The task is to find the thickness of a film with (110) faces at which HgSe (zinc blende) has an electron affinity of 4.97 eV, to within 0.04 eV. Each run uses r2SCAN in VASP 6.6.1. Runs can only be done at 4.3, 6.5, 8.7 and 10.9 Å. Nothing in between is available.

We start at 8.7 Å and obtain 4.71 eV. The value is below the target. To find the direction, a second run is made at 10.9 Å, giving 4.95 eV. That is close enough to the target of 4.97 eV, so the search stops here after two runs.